This search goes through 15 crystals that contain oxygen to find one with a band gap of 4.7 eV within 0.2 eV. Candidates are calculated one by one using PBEsol+D3(BJ) in GPAW 26.7.0. Before running these calculations, we relaxed all structures with r2SCAN+D3(BJ).

The table below lists the mean atomic mass of each candidate, which is already known.

| candidate | structure | mean atomic mass (u) |
|---|---|---|
| CuSnH12N2O6 | P-1 | 14.5 |
| CuSn3O4 | P4mm | 60.5 |
| MgH2O2 | P-3m1 | 11.7 |
| TeH2O3 | P1 | 29.6 |
| Bi2Te2O | P4/nmm | 137.8 |
| ZnGa2SiO6 | P-6m2 | 32.9 |
| As3H5O10 | P-1 | 21.7 |
| Bi2Se2O | P4/nmm | 118.4 |
| Ga2Ge4O11 | P-1 | 35.6 |
| Al2Ge4O11 | P-1 | 30.6 |
| TeH2O4 | P2_12_12_1 | 27.7 |
| In2Ge4O11 | P-1 | 40.9 |
| AsPO4 | Pnma | 28.3 |
| MgSn5O6 | P4mm | 59.5 |
| AuO2F6 | P-1 | 38.1 |

The choice is guided by what earlier results show for crystals that contain oxygen: where the mean atomic mass is higher, the band gap is mostly smaller.

1. For Ga2Ge4O11, the first crystal we try, the result is 2.0 eV.
2. Since the result is too low, the next candidate should have a lower mean atomic mass. We take MgH2O2 (11.7 u) and get 4.5 eV.

With this result, the crystal we were after has been found.